## Search for the strain along [100] under uniaxial stress that gives Li4PbSe2I2 (P4/mmm) a target volume per atom

At which strain along [100] under uniaxial stress does Li4PbSe2I2 (P4/mmm) have a volume per atom of 28.695 Å³? A deviation of up to 0.020 Å³ is accepted. The search uses PBE calculations run in Quantum ESPRESSO 7.5. Calculations can be performed at 0, +1.2, +2.4 and +3.6 % and at no other setting.

The first setting is 0 %. It yields 28.304 Å³. The last result was too low. It follows from physics that stretching a crystal usually gives it more volume. The search accordingly proceeds to +1.2 %. The run gives 28.433 Å³. By a straight line through the last two points, the target lies near +3.6 %. +3.6 % is the nearest setting available. It yields 28.685 Å³. This matches the target of 28.695 Å³ closely enough. The search ends.